Calculations with GPAW at the PBEsol level were used to find the biaxial strain in the (10-10) plane for which the mean nearest-neighbour distance of Si4GeSnC4 (P3m1) lies within 0.002 Å of 1.943 Å. I could run the calculations only at the following settings: -2, -1, 0, +1 and +2 %.

I began at +1 %, which gave 1.952 Å. The last result was too high, and because stretching a crystal usually moves its atoms apart, the following run used 0 %. It returned 1.942 Å. The result meets the target of 1.943 Å within the tolerance, which ended the search after two runs. Interpolating between the runs, exactly 1.943 Å would be reached at about +0.10 %.